Finding the strain along [010] under uniaxial stress that gives Hf2TiNbO8 (P2) a target transverse strain

Calculations with MACE-MPA-0 in MACE 0.3.16 are used to find out at which strain along [010] under uniaxial stress the transverse strain of Hf2TiNbO8 (P2) equals 0.26 %, to within 0.06 %. Only the settings -1.5, -0.75, +0.75 and +1.5 % can be computed.

Starting at +0.75 %, the calculation returns -0.29 %. The next setting follows from the fact that a crystal that is stretched in one direction usually shrinks across it. Since the value so far is too low, the run is made at -1.5 %, and the result is 0.60 %.

The last two results define a straight line that reaches the target at about -0.64 %. Since the closest setting available is -0.75 %, the next run uses it and gives 0.30 %. With 0.30 % at -0.75 %, the target is met, and the search ends after three runs.